## Adjusting pressure to reach a set mean nearest-neighbour distance in Rh5B4 (P6_3/mmc)

This search looked for the pressure that brought the mean nearest-neighbour distance of Rh5B4 (P6_3/mmc) to 2.090 Å, with a tolerance of 0.002 Å, using r2SCAN in VASP 6.6.1. Only the settings 0, 5, 10, 15 and 20 GPa were available for the runs.

The first run, at 0 GPa, gave 2.125 Å. The run left the value too high. As pressure usually brings the atoms closer together, the setting was moved to 5 GPa, and the result was 2.116 Å. A straight line through the last two runs reached the target at about 19.4 GPa. The nearest setting available was 20 GPa, which gave 2.089 Å. The tolerance was met at this point, and the search ended.